**A crystal with a set minimum direct gap among crystals of space group R3m that contain selenium**

Which of 8 crystals of space group R3m that contain selenium has a minimum direct gap of 0.43 eV, within 0.01 eV? Minimum direct gap is calculated one candidate at a time with LDA in PySCF. Geometries come from an earlier relaxation with rev-vdW-DF2.

The candidates, with mean atomic mass as already known:

```
candidate    mean atomic mass (u)
CdSnSeS                        86
GeBi2Te2Se2                   129
GeBi2Se4                      115
Ge3SnSe3S                      76
B2SeC                          28
Bi2Te2Se                      150
GeBiSbSe4                     103
GeSe                           76
```

Among crystals of space group R3m that contain selenium, a higher mean atomic mass has mostly gone with a smaller minimum direct gap in earlier results. The choice follows this.

1. Bi2Te2Se first: 0.31 eV.
2. The value lies below the target, and a candidate with a lower mean atomic mass is taken: GeBi2Te2Se2 (129 u), which gives 0.41 eV.
3. The last two results, joined by a straight line, reach the target at a mean atomic mass of approximately 125 u. The next candidate is therefore GeBi2Se4 (115 u), giving 0.38 eV.
4. Contrary to the guide, GeBi2Se4 is further off. Mean atomic mass alone does not set the result. Continuing. The next candidate, GeBiSbSe4, has a lower mean atomic mass (103 u), as the last result was too low. It gives 0.43 eV.

That meets the target. The search ends with this crystal after four runs.